This section looks for a crystal among 11 crystals that contain hafnium whose bulk modulus is 188.80 GPa, give or take 7.00 GPa. Candidates are calculated one by one with SevenNet-l3i5+D3(BJ) in SevenNet. Earlier calculations give the mean nearest-neighbour distance of each candidate, as listed below.

| candidate | structure | mean nearest-neighbour distance (Å) |
|---|---|---|
| SrHf2PbO6 | Fm-3m | 2.23 |
| BaCaHf2O6 | P4/mmm | 2.22 |
| ZrHfO4 | P2_1/c | 2.09 |
| ZrHf2Si3O12 | P1 | 1.72 |
| Y2HfTiO7 | Imma | 2.06 |
| HfSn2Se4S2 | Cm | 2.62 |
| ZrHfSe3S | Pm | 2.61 |
| Hf2Se3S | P-3m1 | 2.62 |
| BaNaHfNbO6 | F-43m | 2.20 |
| HfTiBr8 | P2 | 2.49 |
| ZrHfCl8 | P2 | 2.39 |

For crystals that contain hafnium, a larger mean nearest-neighbour distance has mostly gone along with a lower bulk modulus in earlier results. That trend guides which candidate to try. Starting with HfSn2Se4S2, the calculation gives 31.70 GPa. Too low, so a smaller mean nearest-neighbour distance is called for. The next choice is Y2HfTiO7, at 2.06 Å, and it yields 186.11 GPa. So this crystal is the one sought, found in two runs.